**Which of the films that contain sulfur has the ionisation energy we are after?**

Which of 8 films that contain sulfur has an ionisation energy of 4.60 eV, to within 0.08 eV? We calculate the ionisation energy for one candidate at a time, using RPBE in VASP. Before these calculations, the crystal structures were relaxed with a different method, PBE. From earlier calculations we already know the band gap of each candidate:

\begin{tabular}{lrrr}
\hline
candidate & crystal structure & film & band gap (eV) \\
\hline
Na2Bi2TeS3(010) & Cm & 10.4 Å & 1.01 \\
ZnCd2Se2S(010) & Cm & 8.4 Å & 1.70 \\
LaCuSO(100) & P4/nmm & 6.0 Å & 0.94 \\
Pb6SeS5(100) & C2/m & 12.8 Å & 1.19 \\
SrS(110) & rock salt & 12.8 Å & 2.22 \\
MgZnSeS(11-20) & P3m1 & 8.1 Å & 2.70 \\
KSClO3(001) & – & 7 Å, S at the surface & 2.19 \\
Pb5SeS4(010) & C2/m & 8.6 Å & 1.41 \\
\hline
\end{tabular}

We can use earlier results for films that contain sulfur here: those with a larger band gap mostly have a higher ionisation energy, so this guides the choice.

The search starts with MgZnSeS(11-20), for which we obtain 6.02 eV.

Since the value is too high, we look for a smaller band gap. ZnCd2Se2S(010) has 1.70 eV, and its result is 5.75 eV.

Too high. Following the rule of thumb, we move to a smaller band gap and try LaCuSO(100) (0.94 eV), which gives 3.52 eV.

Fitting a straight line to the last two results, we expect the target near a band gap of 1.31 eV. We try Pb5SeS4(010), the nearest remaining candidate at 1.41 eV, and get 4.56 eV.

The result is near enough to 4.60 eV, and this crystal is the one we wanted.